# Dependence of the mean nearest-neighbour distance of CaPb2I6 (P3m1) on biaxial strain in the (0001) plane

The question is at which biaxial strain in the (0001) plane the mean nearest-neighbour distance of CaPb2I6 (P3m1) comes to 3.211 Å to within 0.001 Å. It is answered by calculations with PET-OMat-S+D3(BJ) in UPET. Only the settings -0.75, 0, +0.75 and +1.5 % are available for the calculations.

First setting: 0 %. Result: 3.200 Å.

The current result is too low. It is known that stretching a crystal usually moves its atoms apart, so the search moves to +1.5 %, where the value is 3.211 Å. The value is within the tolerance, which ends the search after two runs.